# Search over biaxial strain in the (11-20) plane for a chosen strain normal to the plane of Al2GaIn3N6 (P3m1)

For Al2GaIn3N6 (P3m1), the biaxial strain in the (11-20) plane that gives a strain normal to the plane of 0.9 %, within 0.2 %, is sought with PET-OMat-S calculations in UPET. Runs can be made at -2.4, -1.2, +1.2 and +2.4 % and at no other settings.

The first run, at -2.4 %, gives 2.0 %. The value so far is too high. Since a crystal that is stretched in a plane usually gets thinner across it, the next run uses -1.2 %, which gives 0.9 %. The result lies within tolerance, and the search is complete after two runs.